Setting the strain normal to the plane of Ge3N4 (Fd-3m) by biaxial strain in the (001) plane

Using VASP at the PBE+D3(BJ) level, we searched for the biaxial strain in the (001) plane giving Ge3N4 (Fd-3m) a strain normal to the plane of -1.1 %, within 0.1 %. The settings open to us are limited to -1.5, -0.75, +0.75 and +1.5 %.

At +1.5 % the result is -1.3 %. So far the result is too low, and a crystal that is stretched in a plane usually gets thinner across it. That points to -0.75 %, which gives 0.7 %.

The target is enclosed by -0.75 % and +1.5 %. A run at +0.75 %, between them, yields -0.6 %. The search ends without a match. The results for +0.75 % and +1.5 %, which are neighbours, bracket -1.1 %, yet both fall outside the tolerance. +1.5 % comes closest with -1.3 %. Linear interpolation puts the target at about +1.29 %.